Dependence of the mean nearest-neighbour distance of TaC (rock salt) on biaxial strain in the (111) plane

The biaxial strain in the (111) plane at which the mean nearest-neighbour distance of TaC (rock salt) reaches 2.191 Å, within 0.002 Å, is sought by calculations with HSE06 in the unnamed code. The available settings are limited to -3.6, -2.4, -1.2 and 0 %.

The initial calculation is performed at −2.4 % and yields 2.202 Å. Because stretching a crystal usually moves its atoms apart, and the value so far is too high, the search was moved to −3.6 %. A value of 2.192 Å was found. This lies within the tolerance of the target, and the search is stopped here.